So, for RbNaF2 (P4/mmm): which thickness of a film with (110) faces brings its band gap to 5.19 eV, to within 0.01 eV? We'll work it out with r2SCAN, using VASP. We can only run it at 5.3, 7.9, 10.6 and 13.2 Å, so those are the settings to pick from.

We start at 13.2 Å and get 5.35 eV.
Here the first run already used the outermost setting and landed too high. With only one side left to try, we take 10.6 Å, and the result is 5.31 eV.
Right direction, not enough. Next we try 5.3 Å, further along, and get 5.19 eV.
That lands inside the tolerance around the target of 5.19 eV, so we stop.